For SiO2 (rutile), we search for the biaxial strain in the (001) plane that gives a band gap of 8.090 eV, within 0.040 eV, using G0W0@PBEsol as implemented in VASP 6.6.1. A relaxation with PBE provides the crystal structures used here. We compute this quantity only at -1.5, 0, +1.5 and +3 %.

The search begins at 0 %, which yields 7.795 eV. The value falls short of the target. Since one run does not reveal the direction, we calculate a second point at +3 % and obtain 7.354 eV. A linear estimate from the last two runs puts the target near -2.0 %, so we run at -1.5 %, the closest available setting, and obtain 8.080 eV. This result lies within the tolerance, and the search ends.